Searching crystals of space group I4/mmm for a crystal with the wanted effective hole mass

The task is to find, among 15 crystals of space group I4/mmm, one whose effective hole mass is 1.520 mₑ, within 0.080 mₑ. I calculate candidates one by one with PBE in GPAW 26.7.0. Here is the band gap for each candidate, as known from earlier calculations.

| candidate | band gap (eV) |
|---|---|
| Cs2InCuBr6 | 0.65 |
| Na3AuCl4 | 0.30 |
| Sr2CaCl6 | 4.13 |
| Cs2InAuBr6 | 0.92 |
| Li2CN2 | 3.73 |
| CaPb2Cl6 | 2.43 |
| BaCu2Se2 | 0.42 |
| Sr2ZrO4 | 3.23 |
| Ca2ZnN2 | 0.77 |
| Cs4CaSn2PbBr12 | 1.34 |
| Ca3Br4F2 | 4.05 |
| Sc2SeO2 | 1.16 |
| Y2InN3 | 0.83 |
| Al2GaN3 | 2.36 |
| NaAgO | 1.27 |

The choice follows a trend from earlier results for crystals of space group I4/mmm: a larger band gap mostly comes with a larger effective hole mass.

Cs4CaSn2PbBr12 goes first, at 0.176 mₑ.

The result falls short, so a crystal with a larger band gap comes next. For Sr2ZrO4 (3.23 eV) I get 1.529 mₑ.

This meets the target 1.520 mₑ within the tolerance, and the search ends with this crystal.